The share of Sc replaced by Mn is sought at which the volume per atom of ScS (rock salt) comes to 16.5 Å³ (tolerance 0.4 Å³). Method: PET-OMat-S in UPET. The available settings are 0, 33.3, 66.7 and 100 %, and no others.

The first run, at 33.3 %, gives 17.5 Å³. This is too high. To find the direction, a second run at 0 % gives 17.8 Å³.

Reversing direction, the run at 66.7 % gives 17.3 Å³. The trend is right but too small, so 100 % follows and gives 15.4 Å³. Between neighbouring settings 66.7 % and 100 % the result passes 16.5 Å³ without coming within the tolerance. Best: 66.7 %, 17.3 Å³. Interpolated estimate: about 81 %.

In order, the runs were as follows.

```
share replaced (%)  volume per atom (Å³)
33.3                                17.5
0                                   17.8
66.7                                17.3
100                                 15.4
```